Which of 11 crystals of two elements comes to a mean nearest-neighbour distance of 2.8644 Å, give or take 0.0400 Å? To find out, PET-OMat-S calculations in UPET are run for one candidate at a time. What is known beforehand is the mean atomic mass of each candidate, as given below.

| candidate | mean atomic mass (u) |
|---|---|
| Co3Si2 (P-6m2) | 46.59 |
| ZrNb2 (I4/mmm) | 92.35 |
| Ti7V (P-6m2) | 48.25 |
| MnCo3 (P4/mmm) | 57.93 |
| NbN (P6_3/mmc) | 53.46 |
| InCd3 (Cu3Au type) | 113.01 |
| SiS2 (P3_221) | 30.74 |
| InTe (CsCl type) | 121.21 |
| Ta7Cu6 (R-3m) | 126.76 |
| LiGe (Immm) | 39.78 |
| Nb5Si3 (I4/mcm) | 68.60 |

Among crystals of two elements, a higher mean atomic mass has generally gone together with a larger mean nearest-neighbour distance in earlier results, which helps to decide which candidate to try.

The crystal Co3Si2 comes first, and its mean nearest-neighbour distance turns out to be 2.2785 Å. Since the result lies below the target, the next candidate should have a higher mean atomic mass. The crystal ZrNb2, with 92.35 u, gives 2.8740 Å. This meets the target of 2.8644 Å within the tolerance, so this crystal is the match, after two runs.